The pressure at which the lattice parameter c of In4Ni7Au (P-6m2) reaches 10.5527 Å, within 0.0200 Å, is sought by calculations with MACE-MPA-0 in MACE. Runs are possible only at the following settings: 0, 4, 8, 12 and 16 GPa.

The initial calculation is performed at 0 GPa and yields 10.6737 Å. Because pressure usually shortens the lattice parameters, and the value so far is too high, the search was moved to 8 GPa. A value of 10.4427 Å was found. A straight line through the last two runs reaches the target at about 4.2 GPa. The nearest available setting, 4 GPa, gives 10.5488 Å. The target of 10.5527 Å is thereby met within the tolerance. No further runs are needed.